**Al4As2PN (Cm): solving for the biaxial strain in the (001) plane that yields a given in-plane stress**

We want to find the biaxial strain in the (001) plane at which Al4As2PN (Cm) has an in-plane stress of −1.9 GPa, give or take 0.4 GPa. The runs use PBEsol in VASP. Only the following settings are available for runs: -3, -1.5, +1.5 and +3 %.

The first run, at +3 %, gives 4.0 GPa. We know that more stretching needs more tensile stress. With the current value too high, the workflow steps to +1.5 % and obtains 2.1 GPa.

A straight line through the last two runs reaches the target at about −1.7 %. The nearest available setting is −1.5 %, which gives −2.1 GPa. This meets the target within the tolerance. The search took three runs in total.